Finding the strain along [100] under uniaxial stress that gives Ti4Ni4Si3Ge (Pm) a chosen transverse strain

The question is which strain along [100] under uniaxial stress brings the transverse strain of Ti4Ni4Si3Ge (Pm) to -0.17 %, within 0.03 %. Calculations with PET-OMat-S in UPET 0.3.1 answer it. The set of possible settings is limited to -1, -0.5, +0.5 and +1 %.

Run one is at -1 %. It gives 0.30 %. The value so far is too high. It is known that a crystal that is stretched in one direction usually shrinks across it. This points to -0.5 %. The run there gave 0.15 %. A straight line through the last two runs reaches the target near +0.57 %. The nearest available setting is +0.5 %. It gives -0.15 %. This meets the target of -0.17 % within the tolerance. The search stops after three runs.